# Searching among crystals that contain gallium for a given band gap

The task was to find which of 9 crystals that contain gallium had a band gap of 2.51 eV, within 0.05 eV. The band gap was calculated with PBEsol0 in VASP 6.6.1 for one candidate at a time. All crystals had first been relaxed with PBEsol, and these structures were then used for the calculations.

The known mean atomic mass of the candidates is listed in the next table.

| candidate | structure | mean atomic mass (u) |
|---|---|---|
| Sc2GaInO6 | P-6m2 | 37 |
| Ga4InAs5 | I-4 | 77 |
| GaInSb2 | P-4m2 | 107 |
| AlGaInP3 | P3m1 | 51 |
| Al3GaAsP3 | Amm2 | 40 |
| ScGaAsP | R3m | 55 |
| GaInBi2O6 | P-6m2 | 70 |
| YGa4InN6 | P3m1 | 47 |
| GaP | wurtzite | 50 |

Since earlier results for crystals that contain gallium mostly paired a higher mean atomic mass with a smaller band gap, this was used to decide which candidate to try. The first candidate was ScGaAsP, with a calculated band gap of 2.02 eV. To bring the value up, a candidate with a lower mean atomic mass was needed. The choice was YGa4InN6, at 47 u, and its result was 2.53 eV. The result was within the tolerance, so this crystal was the one looked for.